### Search for the strain along [100] under uniaxial stress that gives SrTiO3 (Amm2) the wanted maximum zone-centre phonon frequency without LO shift

Calculations with r2SCAN (unnamed code) were used to establish which strain along [100] under uniaxial stress brings the maximum zone-centre phonon frequency without LO shift of SrTiO3 (Amm2) to 544 cm⁻¹, with a tolerance of 1 cm⁻¹. Runs are restricted to -0.8, 0, +0.8 and +1.6 %.

Starting at 0 %, the calculation yields 549 cm⁻¹. One value that is too high does not indicate how the setting should change, so +1.6 % is tried next and gives 541 cm⁻¹. From a straight line through the two most recent results, the target should be met at roughly +1.00 %. At +0.8 %, the nearest available setting, the result is 544 cm⁻¹. That is close enough to 544 cm⁻¹, and the search concludes after three runs.

Listed in the following table, in the order in which they were carried out, are all runs described above.

| strain (%) | max. phonon at Γ, no LO shift (cm⁻¹) |
|---|---|
| 0 | 549 |
| 1.6 | 541 |
| 0.8 | 544 |